## Tuning the band gap of SiSnC2 (P3m1) through the biaxial strain in the (0001) plane

The task was to set the biaxial strain in the (0001) plane so that SiSnC2 (P3m1) had a band gap of 1.41 eV, within 0.01 eV. Calculations with PBEsol in VASP answered it. The available settings were -2.25, -1.5, -0.75 and 0 %. No others could be used.

A first run at −0.75 % came out at 1.53 eV.

The value lay above the target. One run could not tell us which way to move. At −2.25 %, we got 1.41 eV.

That fell within the tolerance. No further run was needed.